The question is which share of Ge replaced by Si gives NiPd2PtGe4 (Pm) a mean nearest-neighbour distance of 2.4129 Å, within a tolerance of 0.0030 Å. Each step is a calculation with PBEsol, carried out in VASP. Runs are available at 0, 25, 50, 75 and 100 % and at no other settings.

To begin with, a run at 0 % gives 2.4407 Å. The search began at the edge of the range, where the result turned out too high. That narrowed the options to settings on one side only, and the following run, with 25 %, gives 2.4148 Å. This is within the tolerance of the target value, so no further runs are needed.